The question for this entry: at which biaxial strain in the (001) plane does the volume per atom of LaYAl2O6 (P4/mmm) reach 11.104 Å³, within 0.030 Å³? We answer it with MACE-MPA-0 calculations in MACE. The setup allows runs at -1.5, 0, +1.5 and +3 % and at nothing in between.

The first run, at 0 %, gives 10.687 Å³.

Our last value was too low, and since stretching a crystal usually gives it more volume, we know where to look next. The run at +1.5 % gives 10.893 Å³.

The linear estimate from the two latest results is about +3.0 %. At +3 %, the nearest available setting, the result is 11.110 Å³.

That is within the tolerance, so the search ends here.